Setting the in-plane stress of BaSrCuO3 (Imm2) by varying the biaxial strain in the (001) plane

Which biaxial strain in the (001) plane gives BaSrCuO3 (Imm2) an in-plane stress of −1.492 GPa, within 0.300 GPa? We address this with PBE calculations in VASP. Calculations are available only at -2, -1, +1 and +2 %.

At −2 %, the first calculation yields −3.238 GPa.
The result to date is too low. The next step follows from the fact that more stretching needs more tensile stress. Setting −1 % gives −1.514 GPa.
This is within the tolerance, so no further run is needed.